The question is which strain along [111] under uniaxial stress gives LiTi4CuS8 (F-43m) a uniaxial stress of 0.95 GPa, to within 0.20 GPa, and it is answered by PET-OMAD-S calculations in UPET. Here the available settings are -2, -1, +1 and +2 %, and results exist for no others.

The first run, at +2 %, gives 1.69 GPa. As the value we have is too high, we use the fact that more stretching needs more tensile stress to decide where to go next. This points to −1 %, for which the calculation gives −0.87 GPa. A straight line through the last two runs reaches the target at about +1.1 %. The nearest available setting is +1 %, which gives 0.84 GPa. The result agrees with 0.95 GPa to within the tolerance, and no further runs are needed.